The search covers 12 point defects in crystals that contain arsenic. Target: a change in volume per atom of -0.81 %, within 0.10 %. Each run is one PBE calculation in GPAW for one candidate.

From earlier calculations, the distance to the site's neighbours of each candidate is known:

```
candidate    crystal structure                                             defect  mean distance to neighbours (Å)
AlGa2SbAs2                P3m1                         Mg-doped, cell of 24 atoms                             2.69
B6As                      R-3m                                            8.33% C                             1.79
Al2Ga3As5                 Imm2                         Si-doped, cell of 30 atoms                             2.44
Al4AsP3                  P-4m2  12.5% Ge, +1.5% biaxial strain in the (001) plane                             2.50
Nb4AsP3                     C2                                             25% Hf                             2.62
GaIn5As6                    Pm                         Zn-doped, cell of 24 atoms                             2.50
Al2Ga2BiAs3                 Pm                                             25% Cd                             2.66
In2AsP                      Cm                          S-doped, cell of 24 atoms                             2.69
AlIn2As3                 I-4m2                         Hg-doped, cell of 30 atoms                             2.69
NbSiAs                  P4/nmm                         In-doped, cell of 24 atoms                             2.68
WMoAsP3                     Cm                                           16.7% Se                             2.59
CaZn2As2                 P-3m1                         Al-doped, cell of 30 atoms                             2.52
```

Earlier results for point defects in crystals that contain arsenic show that a larger distance to the site's neighbours mostly goes with a larger change in volume per atom. This guides the choice.

We calculate Al2Ga2BiAs3 with 25% Cd first. It gives 1.88 %. This is too high. So the next crystal should have a smaller distance to the site's neighbours. We take Si-doped Al2Ga3As5, with distance to the site's neighbours 2.44 Å. It gives 0.53 %. Too high. We move to a smaller distance to the site's neighbours and pick B6As with 8.33% C, whose distance to the site's neighbours is 1.79 Å. This gives -0.81 %. So this is the crystal we were looking for.